Among 13 crystals that contain boron, we look for one with an effective hole mass of 0.175 mₑ, to within 0.040 mₑ. Each candidate is calculated in turn, with GLLB-SC in GPAW 26.7.0. The crystal structures had been relaxed beforehand, using PBEsol. Earlier calculations give us the band gap of every candidate, listed below.

| candidate | band gap (eV) |
|---|---|
| B3BiSbAs (P3m1) | 0.6 |
| GaBSbP (P3m1) | 1.1 |
| InBO3 (R-3c) | 5.3 |
| In3BP4 (P-43m) | 1.0 |
| B3SbAsP (P3m1) | 0.8 |
| AlBP2 (P3m1) | 0.9 |
| GaBP2 (P-4m2) | 0.7 |
| B6PN5 (R3) | 5.5 |
| GaB2PN2 (P3m1) | 1.1 |
| B3AsP2 (I-4m2) | 1.6 |
| B2CS (R3m) | 1.8 |
| Ga3BP4 (P-43m) | 1.8 |
| AlB2N3 (I-4m2) | 5.5 |

Among crystals that contain boron, a larger band gap mostly goes with a larger effective hole mass, according to earlier results. That helps us pick the next candidate.

We begin with AlBP2, which gives 0.431 mₑ. Above the target, so we choose B3BiSbAs, whose band gap of 0.6 eV is smaller, and obtain 0.188 mₑ. That is within the tolerance, so the search is over.